Finding the share of Zn replaced by Cd that gives MgZnTe2 (P3m1) a target volume per atom

This search looks for the share of Zn replaced by Cd that brings the volume per atom of MgZnTe2 (P3m1) to 33.2 Å³, to within 0.2 Å³, using PET-OMat-S calculations in UPET 0.3.1. The set of permitted settings is limited to 0, 33.3, 66.7 and 100 %.

At 0 %, the first run yields 32.1 Å³.

Only settings on one side of the first run remain, since that run sat at the end of the range and fell below the target. Running 66.7 % gives 34.2 Å³.

The last two runs define a straight line that meets the target at about 35 %. The nearest possible setting, 33.3 %, yields 33.1 Å³.

This value is close enough to the target, and the search stops here.

All runs from the steps above are collected in the following table in chronological order.

```
share replaced (%)  volume per atom (Å³)
0                                   32.1
66.7                                34.2
33.3                                33.1
```